A target Debye temperature among crystals of space group P4/mmm

The goal is to find, among 9 crystals of space group P4/mmm, a crystal with a Debye temperature of 277 K. A deviation of 7 K is accepted. The Debye temperature of each candidate is computed separately with PET-OMat-S in UPET. Earlier calculations provide one mean nearest-neighbour distance per candidate. The table lists these values.

```
candidate   mean nearest-neighbour distance (Å)
TiNb3CN3                                 2.2121
Fe2PtRu                                  2.6319
Ca2SnPCl3                                2.8217
Al4CoNiCu2                               2.5100
ZnRu2Sn                                  2.6944
SrGaNO2                                  2.1563
CaSn2Pb                                  3.3773
Mn2CoNi                                  2.4926
HfAlPd6                                  2.7657
```

Among crystals of space group P4/mmm, a larger mean nearest-neighbour distance mostly goes with a lower Debye temperature. The search uses this rule to choose the next candidate.

The first candidate is HfAlPd6. Its Debye temperature comes out as 326 K. The value is above the target. The next candidate needs a larger mean nearest-neighbour distance. Ca2SnPCl3 has 2.8217 Å and gives 277 K. This is the crystal that was looked for. No further candidates need to be checked.